# A crystal of required density, sought among crystals that contain molybdenum

This entry seeks a crystal with a density of 14.72 g/cm³, within 0.30 g/cm³, among 14 crystals that contain molybdenum. Each candidate is calculated in turn with TPSS, using VASP 6.6.1. The mean atomic mass of each candidate is already known and is listed below.

| candidate | structure | mean atomic mass (u) |
|---|---|---|
| Mo3SiC4 | P-43m | 45 |
| AgMo | Cmmm | 102 |
| WMo5C6 | Amm2 | 61 |
| MoH | P4_2/mmc | 48 |
| CrMoN2 | P3m1 | 44 |
| CaMoO4 | I4_1/amd | 33 |
| W3Mo2 | Fmmm | 149 |
| TiMoGe | P3m1 | 72 |
| Ta2W3MoN6 | Amm2 | 91 |
| TiMoN | P3m1 | 53 |
| TiTaIrMo | F-43m | 129 |
| WMo | CsCl type | 140 |
| Ru3MoSi2 | P4/mmm | 76 |
| TaMoN | P3m1 | 97 |

In earlier results for crystals that contain molybdenum, those with a higher mean atomic mass have mostly shown a higher density. The search makes use of this. For TiMoGe, the first candidate, the density comes out at 7.30 g/cm³. The value lies below the target, so W3Mo2, whose mean atomic mass of 149 u is higher, is calculated next, giving 15.56 g/cm³. Drawing a straight line through the two latest results gives a mean atomic mass of roughly 141 u. WMo, with 140 u, is nearest among those remaining and returns 14.82 g/cm³. As the value meets the target of 14.72 g/cm³ within the tolerance, the search ends with this crystal.